### Looking through crystals that contain germanium for the target band gap

Task: among 15 crystals that contain germanium, locate one whose band gap lies within 0.20 eV of 3.54 eV. Each candidate gets its own PW91 calculation in GPAW. Before these calculations, another method, PBE, relaxes the crystal structures.

The table below gives the mean atomic mass, known in advance, for each candidate.

| candidate | mean atomic mass (u) |
|---|---|
| MgNi2AgGe2 (Pmn2_1) | 66 |
| TiGe2SnO6 (Amm2) | 41 |
| SiGe5N8 (R-3m) | 36 |
| Hf3GeO8 (Cmmm) | 61 |
| Hf4Co7Ge6 (Im-3m) | 92 |
| SiGeN2O (P1) | 29 |
| BaSr2MgGe2O8 (P-3m1) | 44 |
| Si6Ge4SnPbC4 (Pm) | 52 |
| Si3GeO8 (Pmmm) | 24 |
| Zr2SiGeO8 (R3m) | 34 |
| NiPdSiGe (Pmn2_1) | 66 |
| GeSn (wurtzite) | 96 |
| MnCo2Ge (Heusler) | 61 |
| CoNiSi2Ge2 (P4mm) | 53 |
| GeSnO4 (Cc) | 43 |

Among crystals that contain germanium, a higher mean atomic mass mostly goes with a smaller band gap, according to earlier results. The search uses this to pick candidates.

The calculation for GeSn, our first pick, gives 0.00 eV. That is too low, so we move to a crystal with a lower mean atomic mass: Si6Ge4SnPbC4, at 52 u. It gives 0.00 eV. Since the value is too low, we try SiGeN2O, which has a lower mean atomic mass (29 u). Result: 3.54 eV. This crystal is the one the search looks for, so it stops here.